### Screening crystals that contain tin for a target formation energy

The aim is to find, among 10 crystals that contain tin, a crystal whose formation energy is -1.5661 eV/atom to within 0.1000 eV/atom. Candidates are calculated one after another using SevenNet-0 in SevenNet 0.13.0. Known values of mean atomic mass for the candidates are listed in the following table.

```
candidate,structure,mean atomic mass (u)
GeSn3O8,Cm,46.4
LuAuSn,half-Heusler,163.5
ZrSnO4,Pmn2_1,45.7
SnO2,P3_121,50.2
MgSn4Te2Se3,Cm,99.1
Sr2SnPbO6,I4/m,59.7
Ta3Sn,P6_3/mmc,165.4
SiSn3O8,Pmmm,42.7
LaScTiSnO6,F-43m,44.6
CoSn,P6/mmm,88.8
```

Previous calculations on crystals that contain tin show that a higher formation energy is mostly found together with a higher mean atomic mass. The next candidate is chosen with this in mind.

The first result, for LuAuSn, is -0.8324 eV/atom. Being too high, the last result points to a lower mean atomic mass. MgSn4Te2Se3, with 99.1 u, is calculated next and gives -0.5027 eV/atom. For MgSn4Te2Se3, the result departs from the target despite the trend, which indicates that factors other than mean atomic mass play a part. The search goes on. Being too high, the last result points to a lower mean atomic mass. GeSn3O8, with 46.4 u, is calculated next and gives -1.5918 eV/atom. This candidate satisfies the target within the tolerance, which completes the search after three runs.